Runs with PBEsol in Quantum ESPRESSO 7.5 search for the strain along [0001] under uniaxial stress that brings the minimum direct gap of YSc2In2N5 (R3m) to 1.614 eV, within 0.007 eV. The available settings are 0, +0.75, +1.5 and +2.25 %, and nothing in between can be run.

At 0 %, the first result is 1.661 eV. Already at an end of the range, the first run gave a value that is too high. That leaves settings on one side only. Next is +1.5 %, which gives 1.571 eV. By a linear estimate, the target lies near +0.78 %. The next run uses the nearest setting, +0.75 %, and returns 1.617 eV. That is within the tolerance of the target, so the search ends.